A search over crystals of space group Pm-3m for a target electronic permittivity

Take 14 crystals of space group Pm-3m. We look for an electronic permittivity of 3.6, with a tolerance of 0.1. We calculate one crystal after another with PBEsol in VASP.

Earlier calculations already give the band gap for each candidate. The table shows them.

```
candidate  band gap (eV)
RbNa3Br4           3.657
GaAl3N4            1.788
Na4Br3Cl           4.274
YAl3N4             1.465
K4HI3              2.974
MgZn3O4            1.095
K4HCl3             3.729
CsRb3I4            3.740
Sr4TeSe3           1.868
K4HBr3             3.274
BaSr3S4            2.122
Ba4Se3O            1.308
SrCa3F8            6.987
Na8Se3S            2.083
```

Earlier results give us a hint for crystals of space group Pm-3m. Those with a larger band gap mostly have a lower electronic permittivity. We let this guide the choice.

The first candidate is K4HCl3. Its electronic permittivity comes out at 2.5.

That is too low. So we want a crystal whose band gap is smaller. We take K4HI3, with a band gap of 2.974 eV. It gives 2.9.

The last two results define a straight line. That line reaches the target near a band gap of 1.653 eV. So we take GaAl3N4, at 1.788 eV, and get 5.8.

A linear estimate from the last two points says the band gap should be about 2.688 eV. The closest remaining candidate is BaSr3S4, with 2.122 eV. Its result is 4.9.

Let me write down the range: 2.122 eV to 2.974 eV. That is where the band gap of the crystal we want should fall, given the rule and the results so far. Next to it go the untried candidates. None of them fits inside the range. The search closes after four runs, with K4HI3 nearest at 2.9.